## Which of the point defects in crystals that contain scandium reaches the wanted maximum gap near the Fermi level

The search covers 15 point defects in crystals that contain scandium and looks for a maximum gap near the Fermi level of 0.88 eV, allowing 0.20 eV. Candidates are calculated singly with r2SCAN, using VASP 6.6.1.

As a starting point, the workflow draws on earlier calculations of the distance to the site's neighbours, listed here for every candidate.

| candidate | crystal structure | defect | mean distance to neighbours (Å) |
|---|---|---|---|
| ScPO4 | I4_1/amd | Si-doped, cell of 36 atoms | 1.62 |
| Y3Sc4N7 | R3m | 4.76% C | 2.38 |
| YSc4N5 | I4/m | 20% O | 2.34 |
| Y2Sc2AlN5 | Cm | 25% Pb | 2.54 |
| YSc2N3 | P2/m | S-doped, cell of 24 atoms | 2.50 |
| ScAl2InS6 | R3 | Hg-doped, cell of 40 atoms | 2.93 |
| ScAlN2 | R-3m | Zn-doped, cell of 32 atoms | 2.18 |
| ScAl2GaO6 | R3 | Sn-doped, cell of 40 atoms | 2.19 |
| MgScGaO4 | R3m | Al-doped, cell of 28 atoms | 1.80 |
| ScAlO3 | R3c | Ga-doped, cell of 40 atoms | 1.99 |
| Sc2BiSbTe6 | – | Br-doped, sheet, cell of 20 atoms | 2.85 |
| Sc2SiGeO7 | Cm | 4.76% N | 1.73 |
| MgSc2S4 | spinel | Y-doped, cell of 28 atoms | 2.71 |
| ScAlGa2O6 | R3 | Hf-doped, cell of 40 atoms | 2.09 |
| ScAlCO | R-3m | As-doped, cell of 32 atoms | 2.30 |

For point defects in crystals that contain scandium, a larger distance to the site's neighbours has mostly been found together with a smaller maximum gap near the Fermi level in earlier results. The search uses this to decide which candidate to calculate next.

For S-doped YSc2N3, the first crystal calculated, the maximum gap near the Fermi level is 0.37 eV.

The result falls short of the target, so the search moves to YSc4N5 with 20% O, whose distance to the site's neighbours of 2.34 Å is smaller. It gives 0.81 eV.

The result matches the target of 0.88 eV within the tolerance, so the search stops with this crystal.